The following question is considered: at which pressure is a mean nearest-neighbour distance of 1.935 Å obtained for MgF2 (Pa-3), within 0.004 Å? It is answered by calculations with r2SCAN in GPAW. The settings open to calculation are restricted to 0, 5, 10 and 20 GPa.

A value of 2.019 Å results from the first run, at 0 GPa. Because the current result is too high and pressure usually brings the atoms closer together, the search proceeds to 10 GPa. The value found there is 1.970 Å. From a straight line through the two most recent results, the target is expected at about 17.1 GPa. At 20 GPa, the closest setting available, 1.934 Å is obtained. The tolerance is thereby met, and no further runs are needed.